Finding the pressure that gives Ba3SrNb2O9 (P6_3/mmc) the wanted lattice parameter a

In this exercise, the pressure is varied until the lattice parameter a of Ba3SrNb2O9 (P6_3/mmc) lies within 0.01 Å of 6.03 Å. The lattice parameter a is calculated with PBE in Quantum ESPRESSO 7.5. The settings that can be run are 0, 2, 4 and 6 GPa, and nothing in between.

The search begins at 0 GPa, which gives 6.07 Å.

So far the result is too high, and it is known that pressure usually shortens the lattice parameters. The search therefore continues with 2 GPa and obtains 6.03 Å.

Since this is within the tolerance, no further runs are needed. In total the search took two runs.